The task is to find, among 11 crystals of four elements, a crystal whose effective electron mass is 1.01 mₑ, to within 0.02 mₑ. Each candidate is calculated in turn with r2SCAN+D3(BJ) in VASP. Before these calculations, the structures had been relaxed with another method, PBE+D3(BJ).

For each candidate, the minimum direct gap is known from earlier calculations:

| candidate | structure | minimum direct gap (eV) |
|---|---|---|
| In8TeSe6S | R3m | 0.718 |
| Bi2Sb4Te3Se6 | C2/m | 0.506 |
| Al2Ga5InSe8 | P3m1 | 1.313 |
| HgPbTeSe | P6_3mc | 0.740 |
| Bi2Sb2Te5S | Pm | 0.534 |
| GaBAsN | P-6m2 | 0.893 |
| MgPbI2Br2 | Pmm2 | 2.917 |
| Na2CuBr2Cl | P3m1 | 2.109 |
| BiSbTeSe2 | R3m | 0.568 |
| ZnPbSeS | P3m1 | 0.511 |
| Na4SrS2F2 | P4/mmm | 2.139 |

For crystals of four elements, a larger minimum direct gap has mostly gone together with a larger effective electron mass in earlier results. We use this to decide which candidate to try.

Our first choice is GaBAsN, and its effective electron mass turns out to be 0.20 mₑ. As the value falls short of the target, a crystal with a larger minimum direct gap is chosen next. This is MgPbI2Br2, at 2.917 eV, and the result is 1.01 mₑ. This matches the target within the tolerance, so this crystal is the one we were looking for.